# Matching a set value of elastic constant C11 in a screen of crystals of space group P3m1 that contain nitrogen

The question addressed was which of 11 crystals of space group P3m1 that contain nitrogen attains an elastic constant C11 of 272.03 GPa, within 20.00 GPa. The elastic constant C11 was calculated successively for single candidates, using PBEsol with VASP 6.6.1.

The candidates are listed below together with their formation energy, taken from earlier calculations.

```
candidate	formation energy (eV/atom)
NbVN2	-0.95
Al2InPN2	-0.48
Sc3Ga2InN6	-1.05
Hf2NbCN2	-1.51
TiZnN2	-0.95
In2PN	0.06
Ta2VCN2	-0.97
Hf2TiC2N	-1.32
AlIn5As3N3	0.03
AlIn2N3	-0.42
Sc2AlInN4	-1.20
```

Since, for crystals of space group P3m1 that contain nitrogen, a higher formation energy has mostly been accompanied by a lower elastic constant C11 in earlier results, candidates are chosen with this in view.

For Hf2TiC2N, calculated first, the result was 521.84 GPa.

A result above the target was obtained, so Al2InPN2 was selected, having a higher formation energy of −0.48 eV/atom. The calculation gave 189.04 GPa.

Since the last result was too low, a candidate with a lower formation energy was taken. For NbVN2 (−0.95 eV/atom), 269.77 GPa was obtained.

The target of 272.03 GPa is thus met within the tolerance, and the search is concluded after three runs.